### Search of crystals that contain bismuth for a wanted formation energy

For 11 crystals that contain bismuth, the aim was to find one with a formation energy of -1.236 eV/atom, within 0.070 eV/atom. The formation energy was obtained one candidate at a time, with PBE+U in VASP.

Below, each candidate is given with its mean atomic mass, which was known in advance.

| candidate | structure | mean atomic mass (u) |
|---|---|---|
| Sr5Cr2BiO10 | I4/mmm | 50.61 |
| LiCo2BiO4 | P4/nmm | 49.72 |
| Mn2GaBiO5 | P6_3/mmc | 52.06 |
| TlCo2BiO6 | P4mm | 62.72 |
| Al2Fe2Bi2O9 | Pbam | 48.51 |
| CrBiSbO5 | P-1 | 57.84 |
| LiVBiO4 | Imma | 47.27 |
| YV2BiO8 | I-4m2 | 43.98 |
| GdCrBi3 | Pbcm | 167.24 |
| Gd2Pd2Bi | P4/mbm | 147.26 |
| Sr2VBiO6 | I4mm | 53.12 |

Among crystals that contain bismuth, earlier results indicate that the formation energy is mostly higher where the mean atomic mass is higher. This served as a guide in the search. The first candidate taken was LiVBiO4, and its formation energy came out as -2.066 eV/atom. Too low, so the search moved to a higher mean atomic mass, choosing TlCo2BiO6 at 62.72 u. It gave -1.207 eV/atom. This agrees with the target of -1.236 eV/atom within the tolerance, and the search was concluded with this crystal. In total, two runs were made.